# Finding the biaxial strain in the (100) plane that gives YBiSeO2 (Cmcm) a chosen minimum direct gap

Which biaxial strain in the (100) plane gives YBiSeO2 (Cmcm) a minimum direct gap of 3.095 eV, within 0.020 eV? To find out, we calculate the minimum direct gap with M06-SX in VASP at several settings. We did not relax the structures with the same method: that step had already been done with HSE06. We can carry out runs at -1.2, 0, +1.2 and +2.4 % and at no other settings.

Starting at -1.2 %, we find 3.191 eV. Starting at an end of the range gave a value that was too high. That leaves a single direction to search in, and the next choice is 0 %. It yields 3.107 eV. We have our answer: 0 %, giving 3.107 eV. It took two runs to get there.